# Determination of the biaxial strain in the (0001) plane yielding a specified volume per atom for CeH3C3O6 (R3m)

The question is at which biaxial strain in the (0001) plane the volume per atom of CeH3C3O6 (R3m) comes to 10.311 Å³, within 0.020 Å³. It was answered by calculations with PBEsol using VASP 6.6.1. The settings available for the runs are limited to -2, -1, 0, +1 and +2 %.

Initially, a value of 10.202 Å³ was obtained at 0 %. Because stretching a crystal usually gives it more volume, a value that is too low indicates on which side the next setting should lie. Accordingly, +1 % was tried, with a result of 10.317 Å³. As this falls within the tolerance, no further settings were examined.